# Finding the pressure at which Ga2S3 (Imm2) has the desired lattice parameter b

Calculations with WC, run in SIESTA, are used to find the pressure that gives Ga2S3 (Imm2) a lattice parameter b of 10.72 Å within 0.02 Å. Only the settings 0, 2, 4 and 6 GPa are available for runs.

The first run, at 0 GPa, gives 11.01 Å. It is known that pressure usually shortens the lattice parameters. With the current value too high, this points to 4 GPa as the next setting, which gives 10.73 Å. This is within the tolerance, and the search ends here.